### Search among crystals of space group Pnma that contain boron for a target lattice parameter a

The search covers 15 crystals of space group Pnma that contain boron. Lattice parameter a is calculated successively with PBE in VASP until a value within 0.060 Å of 5.669 Å is found.

The candidates and their known mean atomic mass:

```
candidate  mean atomic mass (u)
YFeB2                     41.59
Tm2CrB2                   82.30
MnB                       32.87
Tm2CoB2                   83.68
FeB                       33.33
MnCr2B                    42.44
FeWB                      83.50
NbNiB2                    43.30
Nd2VB2                    72.21
BaMnPd3B                  87.06
Fe2NiB                    45.30
TmNiB2                    62.31
VNiB2                     32.81
LaVB2                     52.87
Tm2MnB2                   82.88
```

Among crystals of space group Pnma that contain boron, a higher mean atomic mass has mostly gone with a larger lattice parameter a in earlier results, and the search uses this.

The first candidate is MnB. Its lattice parameter a is 5.441 Å. Too low. Next candidate with a higher mean atomic mass: MnCr2B (42.44 u), result 5.377 Å. MnCr2B does not follow the rule of thumb: its result lies further from the target. Mean atomic mass alone does not determine the outcome. Since the value is below the target, LaVB2 is chosen for its higher mean atomic mass (52.87 u). Result: 5.689 Å. This crystal fits the search, which ends after three runs.